The target is an in-plane stress of -10.63 GPa for TaNb2C3 (Immm), to within 1.00 GPa. The setting varied is biaxial strain in the (001) plane, and each run uses PET-OMAD-S in UPET 0.3.1. Calculations are available only at the following settings: -2, -1, +1 and +2 %.

Starting at -1 % yields -5.23 GPa. It is known that more stretching needs more tensile stress. With the current value too high, the next run uses -2 % and yields -10.99 GPa. Here the result is close enough to -10.63 GPa to fall within the tolerance, which ends the search.